For Ti2N (I4_1/amd), the pressure is varied until the calculated density equals 4.934 g/cm³ within 0.010 g/cm³. All runs use CHGNet 0.3.0 in the chgnet package. Only the following settings can be evaluated: 0, 2.5, 5 and 7.5 GPa.

The first run, at 0 GPa, gives 4.868 g/cm³. With the result too low, the next setting is chosen on the side indicated by physics: pressure raises the density. The run at 5 GPa returns 5.005 g/cm³. A linear estimate from the last two runs places the target near 2.4 GPa. The run is therefore made at 2.5 GPa, the closest available setting, and gives 4.939 g/cm³. This meets the tolerance, and the search is complete after three runs.

The runs described above are listed below in the order in which they were made.

\begin{tabular}{lr}
\hline
pressure (GPa) & density (g/cm³) \\
\hline
0 & 4.868 \\
5 & 5.005 \\
2.5 & 4.939 \\
\hline
\end{tabular}